## Selecting a crystal by band gap among crystals of space group C2/m that contain oxygen

The aim is to find, among 10 crystals of space group C2/m that contain oxygen, one with a band gap of 3.58 eV, within 0.10 eV. Candidates are calculated one at a time with HSE06 in VASP 6.6.1. Each candidate's mean atomic mass is known beforehand and shown in the table below.

| candidate | mean atomic mass (u) |
|---|---|
| LaAlAu2O4 | 78.0 |
| Ba2LaTaO6 | 69.1 |
| Al2GaInCu4O8 | 38.8 |
| Nb2O5 | 38.0 |
| SrW2O6 | 61.3 |
| LaGaAu2O4 | 83.3 |
| Ba2CuP2O8 | 40.6 |
| YAl2Cu3O6 | 35.8 |
| V2Zn2O7 | 31.3 |
| Y2ScAlO6 | 34.6 |

Guiding the choice here is a trend from earlier results for crystals of space group C2/m that contain oxygen, in which a higher mean atomic mass mostly comes with a smaller band gap.

The first candidate is SrW2O6, with a band gap of 2.59 eV. Ba2CuP2O8 follows, as its mean atomic mass of 40.6 u is lower and the last result was too low. The result is 3.62 eV. Here the result falls within the tolerance, identifying this crystal as the one looked for.